Tuning the density of states near the Fermi level of Pd (fcc) through the pressure

The density of states near the Fermi level of Pd (fcc) should come to 1.863 states/eV per atom, within 0.010 states/eV per atom. Runs with r2SCAN in the unnamed code search for the pressure that gives it. Settings are limited to 0, 5, 10, 15 and 20 GPa.

The search starts at 0 GPa, which gives 2.061 states/eV per atom.

Because the first run already sits at the end of the available range and its result is too high, the search continues on the one remaining side with 10 GPa, which yields 1.953 states/eV per atom.

A straight line through the last two runs reaches the target at about 18.3 GPa. The nearest available setting, 20 GPa, gives 1.867 states/eV per atom.

This meets the target of 1.863 states/eV per atom within tolerance, and no further runs are needed.